**Searching crystals of space group Pnma for a target density**

Question: which of 11 crystals of space group Pnma reaches a density of 3.664 g/cm³, within 0.400 g/cm³? Candidates are taken one by one and calculated with SevenNet-l3i5 in SevenNet 0.13.0. For every candidate the mean atomic mass is known in advance. It is given in the table below.

```
candidate  mean atomic mass (u)
SrCaGe                     66.8
CuAsO                      51.5
MgCO3                      16.9
PtSi                      111.6
Li2HClO                    13.3
SrRuO3                     47.3
SrSnO3                     50.9
WPO5                       42.1
NbCrP                      58.6
HfPtSi                    133.9
CuSbSe2                    85.8
```

To choose among the candidates, we use what earlier results show for crystals of space group Pnma: a higher mean atomic mass mostly comes with a higher density. First calculated: CuSbSe2, giving 5.798 g/cm³. Since the value lies above the target, we take SrCaGe, whose mean atomic mass is lower at 66.8 u. Its result is 3.579 g/cm³. Since this lies within the tolerance, the search ends with this crystal.